Question: which of 15 crystals that contain tin reaches a band gap of 3.13 eV, within 0.20 eV? I compute candidates one by one using HSE06@PBE in GPAW. The crystal structures were relaxed beforehand with PBEsol. For guidance, here is the mean atomic mass of each candidate, known beforehand.

| candidate | mean atomic mass (u) |
|---|---|
| Sr2HfSnO6 (I4/m) | 56.8 |
| MgCd3Sn4O8 (P3m1) | 60.3 |
| SnSiO4 (Imm2) | 35.1 |
| GeSn3F8 (C2) | 48.4 |
| Cs2BaSnBr5Cl (Amm2) | 95.7 |
| Cd4Sn2Te3Se3 (P3m1) | 108.9 |
| Zr3Sn3N8 (Imm2) | 53.0 |
| SnO2 (C222_1) | 50.2 |
| BaNa2SnO4 (C2/m) | 45.8 |
| Si5Sn (C2/m) | 43.2 |
| MgCdGeSnO6 (R3) | 42.4 |
| Rb2SnPbIBr5 (Pmmm) | 102.3 |
| SiGeSn2O8 (Pm) | 38.8 |
| Zn4SiSnO8 (I-4) | 38.3 |
| Sn4TeSe2S5 (Cm) | 76.7 |

Within crystals that contain tin, earlier results link a higher mean atomic mass to a smaller band gap in most cases. I let this steer the search.

The first candidate is Sn4TeSe2S5, and its band gap comes out as 0.52 eV.

That is too low, so I turn to a crystal with a lower mean atomic mass: Zn4SiSnO8, at 38.3 u. It gives 3.60 eV.

Drawing a straight line through the last two points, I expect the target at a mean atomic mass of roughly 44.2 u. I pick Si5Sn (43.2 u) and get 0.83 eV.

From a straight line through the two latest results, the target lies near a mean atomic mass of 39.1 u. SiGeSn2O8, with 38.8 u, is closest and gives 3.34 eV.

Too high. I pick MgCdGeSnO6, with a higher mean atomic mass of 42.4 u, and get 3.18 eV.

It matches the target of 3.13 eV, and I stop after five runs.